Which pressure gives HfTiNb2O8 (Pm) a lattice parameter a of 4.784 Å, to within 0.002 Å? We find out by calculating with r2SCAN in VASP 6.6.1. Here the calculations cover 0, 2, 4 and 8 GPa and no other settings.

We start at 4 GPa and get 4.773 Å. Right now we are too low. Here the physics helps: pressure usually shortens the lattice parameters. That points us to 2 GPa, which gives 4.785 Å.

We now hit 4.784 Å within the tolerance, which finishes the search after two runs. We can interpolate between the runs to find where exactly 4.784 Å falls: at about 2.17 GPa.